Below, 15 crystals that contain hafnium are examined one at a time until one has a formation energy within 0.10 eV/atom of −3.81 eV/atom. Each formation energy is calculated with r2SCAN in VASP. We already have the mean nearest-neighbour distance of every candidate from earlier calculations. These values are:

| candidate | mean nearest-neighbour distance (Å) |
|---|---|
| ZrHf2CN2 (P-3m1) | 2.29 |
| HfWSiGeO8 (P-1) | 1.85 |
| Zr4Hf8AlGa3 (Fmm2) | 3.00 |
| Zr4HfN5 (I4/m) | 2.26 |
| HfO2 (Fd-3m) | 1.94 |
| Hf3TaC4 (Pm-3m) | 2.29 |
| HfO2 (C2/m) | 1.98 |
| Hf3WSi5Ge3 (P2) | 2.61 |
| Hf3Nb2N5 (R-3m) | 2.23 |
| Zr3HfAl12 (Amm2) | 2.82 |
| Zr2HfMoC4 (Cm) | 2.26 |
| Hf3N4 (C2/m) | 2.14 |
| ZrHfO4 (Cmmm) | 2.08 |
| Hf2Te3Se (Pm) | 2.78 |
| HfCo2 (cubic Laves) | 2.54 |

For crystals that contain hafnium, earlier results suggest that a larger mean nearest-neighbour distance usually comes with a higher formation energy, and the search follows this.

1. First we calculate Zr4Hf8AlGa3, which gives −0.17 eV/atom.
2. The result lies above the target, so the search moves to a smaller mean nearest-neighbour distance. ZrHfO4, at 2.08 Å, gives −3.81 eV/atom.

This crystal is the one the search was for. It took two runs to find it.